Goal: find the share of Se replaced by Te at which the band gap of Sn3Se4S2 (single layer) reaches 1.0 eV, within 0.1 eV. Calculations with PBEsol in GPAW. We can compute at 0, 25, 50, 75 and 100 %, and at no setting in between.

Starting at 50 %: 0.5 eV. The value falls short of the target. A probe at 75 % returns 0.2 eV.

Straight-line estimate: 8 %. Next run at 0 %, the nearest available, returns 0.9 eV. Close enough to the target of 1.0 eV. Search finished.

Below is each run from this entry, listed in the order it was made.

```
share replaced (%)  band gap (eV)
50                            0.5
75                            0.2
0                             0.9
```